Search over biaxial strain in the (001) plane for a set density of NbWMo2 (Pm)

Target: a density of 12.29 g/cm³ for NbWMo2 (Pm), within 0.02 g/cm³. To get there, the biaxial strain in the (001) plane is changed and each run is calculated in VASP 6.6.1 with PBEsol. Runs can be done only at -2, -1, 0, +1 and +2 %.

The first setting tried is 0 %, which gives 12.24 g/cm³.

Stretching a crystal usually lowers its density. With the value too low, that points to −1 % as the next setting. Result: 12.36 g/cm³.

Neighbouring settings −1 % and 0 % bracket 12.29 g/cm³, and neither result is within the tolerance. So no setting is found. 0 % comes closest with 12.24 g/cm³. Interpolating linearly gives about −0.4 % for the target.